For TiRu2W (P4/mmm), the biaxial strain in the (001) plane giving a Fermi velocity of 5.053 ×10⁵ m/s within 0.030 ×10⁵ m/s is located with PBE calculations in Quantum ESPRESSO. Runs are restricted to -4.5, -3, -1.5 and 0 %, and no other settings can be used.

The first run, at -1.5 %, gives 4.697 ×10⁵ m/s. Too low. A second run at 0 % is needed to establish the direction and gives 4.359 ×10⁵ m/s.

The linear estimate based on the last two runs is -3.1 %. Taking the nearest available setting, -3 %, yields 4.996 ×10⁵ m/s. Not far enough yet. The next run is made further on, at -4.5 %, and gives 5.130 ×10⁵ m/s. The search ends without a match. The results for -4.5 % and -3 %, which are adjacent settings, bracket 5.053 ×10⁵ m/s, yet both fall outside the tolerance. -3 % comes closest, at 4.996 ×10⁵ m/s. Linear interpolation places the target at roughly -3.6 %.